The mean nearest-neighbour distance of FeNi (P4/mmm) as a function of shear strain between [001] and [100]

We want to find the shear strain between [001] and [100] at which FeNi (P4/mmm) has a mean nearest-neighbour distance of 2.4888 Å, to within 0.0010 Å. The calculations use MS1 in VASP. Only the settings 0, +1.2, +2.4 and +3.6 % can actually be computed here.

Starting at +1.2 %, we obtain 2.4862 Å. That is too low, and one run cannot tell us which way to go, so we try 0 % next. It gives 2.4889 Å. That meets the target, so we stop after two runs.